## Selection of a crystal from crystals of four elements by its Young's modulus

Among 13 crystals of four elements, a crystal with a Young's modulus of 74.3 GPa, within 2.0 GPa, is sought. Calculations with PET-OMat-S+D3(BJ) in UPET 0.3.1 are carried out for one candidate after another. The mean nearest-neighbour distance of each candidate, known from earlier calculations, is listed in the following table.

```
candidate,structure,mean nearest-neighbour distance (Å)
Cd4PTe2Br,Pmm2,2.63
RbIn2AgBr8,P-1,2.73
ZrHfP2Cl2,Pm,2.56
Zn3CdSe2S2,P3m1,2.41
GeSn3Se4S4,P3m1,2.57
MnBiSbTe4,R3m,2.95
Bi4SeS3Cl4,Pm,2.74
AlGaInAs3,Cm,2.49
In6TeSe3S2,Cm,2.63
AlGaIn4Sb6,Cm,2.73
Sc9AlIn2N12,C2/m,2.20
Cd2Sn2AsP3,C2,2.54
AlGaSbAs,R3m,2.52
```

In the earlier results for crystals of four elements, the Young's modulus was mostly lower for crystals whose mean nearest-neighbour distance is larger. This trend guided the order in which candidates were examined.

1. For the first candidate, In6TeSe3S2, a value of 36.0 GPa is found.
2. A crystal with a smaller mean nearest-neighbour distance is required, as the last value is too low. ZrHfP2Cl2, whose mean nearest-neighbour distance is 2.56 Å, yields 54.0 GPa.
3. A straight line through the last two results puts the target at a mean nearest-neighbour distance of about 2.48 Å. Of the remaining candidates, AlGaInAs3 comes closest (2.49 Å), and it gives 82.8 GPa.
4. The straight line through the two latest results indicates a mean nearest-neighbour distance of about 2.51 Å. Among those left, AlGaSbAs, at 2.52 Å, is nearest. It yields 83.0 GPa.
5. Contrary to the rule of thumb, AlGaSbAs lies further from the target. The mean nearest-neighbour distance alone therefore does not decide the result, and the search goes on. With the result too high, Cd2Sn2AsP3 is taken next, as its mean nearest-neighbour distance of 2.54 Å is larger. It gives 73.3 GPa.

The target 74.3 GPa is thereby met, so this crystal was taken as the one looked for.